To find where the mean nearest-neighbour distance of ZrTaC2 (R-3m) equals 2.269 Å within 0.001 Å, we vary the strain along [0001] under uniaxial stress and calculate each setting with PET-OMat-S in UPET. We compute this quantity only at -1.2, 0, +1.2 and +2.4 %.

A first calculation at 0 % gives 2.272 Å. Because stretching a crystal usually moves its atoms apart and the present value is too high, we choose -1.2 % as the next setting. It gives 2.269 Å. With this value inside the tolerance around the target of 2.269 Å, the search concludes.